**H2C4SN (P2_1/c): adjusting pressure to reach a given lattice parameter a**

The question is which pressure gives H2C4SN (P2_1/c) a lattice parameter a of 3.4681 Å, allowing a deviation of 0.0200 Å. I answer it with the unnamed plane-wave code, at the rVV10 level. The available settings are limited to 0, 2, 4 and 6 GPa. No other settings can be run.

A first calculation at 2 GPa yields 3.6511 Å. The value so far is too high. Since pressure usually shortens the lattice parameters, I move to 4 GPa, which gives 3.5407 Å.

On a straight line through the last two runs the target lies at about 5.3 GPa, so I go to 6 GPa, the nearest setting on offer. It gives 3.4602 Å. This meets the target of 3.4681 Å within the tolerance, so no further run is needed.